This search looks for the biaxial strain in the (010) plane that brings the volume per atom of TiVSi4 (Amm2) to 13.948 Å³, to within 0.020 Å³, using SevenNet-l3i5 calculations in SevenNet 0.13.0. Calculations can be performed at -2.4, -1.2, 0, +1.2 and +2.4 % only.

The search starts at 0 %, where the result is 13.822 Å³.

+1.2 % is chosen next because the value is too low and stretching a crystal usually gives it more volume. The calculation returns 13.938 Å³. This value is close enough to the target, and the search stops here.